Screening films that contain indium for a target surface energy

This search targets a surface energy of 2.49 J/m², within 0.07 J/m², among 13 films that contain indium. Each candidate is calculated separately with PET-OMat-S in UPET. For each candidate, the mean nearest-neighbour distance is known from earlier calculations and is listed below.

| candidate | crystal structure | film | mean nearest-neighbour distance (Å) |
|---|---|---|---|
| GaIn2Sb3(100) | Imm2 | 4.5 Å | 2.72 |
| ThInNi(10-10) | P-62m | 18.8 Å | 2.82 |
| In4AsP2N(11-20) | R3m | 8.1 Å | 2.42 |
| InSb(100) | I-4m2 | 9.0 Å | 3.01 |
| Ca2InN(001) | Cmcm | 10.0 Å | 2.53 |
| Y2Sc2InN5(100) | C2/m | 4.8 Å | 2.11 |
| InAu3(100) | Pmmn | 4.7 Å | 2.92 |
| Al3InCu2(110) | Fmm2 | 8.8 Å | 2.54 |
| YScInN3(110) | I4mm | 9.4 Å | 2.25 |
| Sc3GaIn2N6(010) | C2/m | 4.8 Å | 2.14 |
| InAgS2(11-20) | R-3m | 5.7 Å | 2.55 |
| GaInSbAs(11-20) | P3m1 | 6.6 Å | 2.60 |
| ScInN2(10-10) | R-3m | 3.8 Å | 2.14 |

Earlier results for films that contain indium show that a larger mean nearest-neighbour distance mostly goes with a lower surface energy, which guides the choice of candidates.

For YScInN3(110), the first candidate, the surface energy comes out as 0.79 J/m².

The value is too low. Next comes Y2Sc2InN5(100), with a smaller mean nearest-neighbour distance of 2.11 Å, giving 2.48 J/m².

This crystal meets the target of 2.49 J/m² within the tolerance, so the search stops here.